Search over biaxial strain in the (100) plane for a chosen maximum zone-centre phonon frequency without LO shift of Na4B2O5 (C2/c)

At which biaxial strain in the (100) plane does the maximum zone-centre phonon frequency without LO shift of Na4B2O5 (C2/c) come to 1326 cm⁻¹, within 1 cm⁻¹? This was answered with PBE calculations in VASP. Runs were possible only at -1, 0, +1 and +2 %.

Run 1 was made at 0 % and gave 1331 cm⁻¹.

Since the result was too high and the direction was not yet known, a run at +1 % was added. It returned 1326 cm⁻¹. As this lay within the tolerance, the search stopped here, having used two runs.